Candidate search for a specified band gap among crystals of three elements

Among 14 crystals of three elements, a crystal with a band gap of 2.091 eV, within 0.200 eV, was sought. Candidates were calculated one after another using PBE+D3(BJ) in CP2K 2026.2. The geometries had been relaxed with a different method, PBEsol, prior to these calculations. The table below gives the known mean atomic mass of each candidate.

```
candidate  structure  mean atomic mass (u)
Li2SnN2        P-3m1                 32.12
BaZn2Sn2      P4/nmm                101.10
Mg2P2O7         C2/m                 20.23
La2CF           R-3m                 77.21
MgCd3Te4        Cmmm                108.99
CsLuS2          R-3m                 93.00
Al2AsP           R3m                 39.96
AlInTe3          R-3                104.92
Si2PbN4           Pm                 45.63
K4ICl3         Pm-3m                 48.71
In5As2P3          Cm                 81.69
CuAu5Sn6       P-3m1                146.72
BaSnO3           R-3                 60.81
GaInP2           R3m                 61.62
```

Among crystals of three elements, a higher mean atomic mass had mostly gone with a smaller band gap in earlier results, and the choice was guided by this.

For the first candidate, AlInTe3, the calculated band gap was 0.000 eV. Being too low, the value called for a crystal with a lower mean atomic mass. GaInP2, at 61.62 u, was chosen and gave 0.708 eV. The value was too low. The search moved to a lower mean atomic mass with Li2SnN2 (32.12 u), which gave 2.091 eV. Its result lay close enough to the target of 2.091 eV, so this was the crystal that was looked for.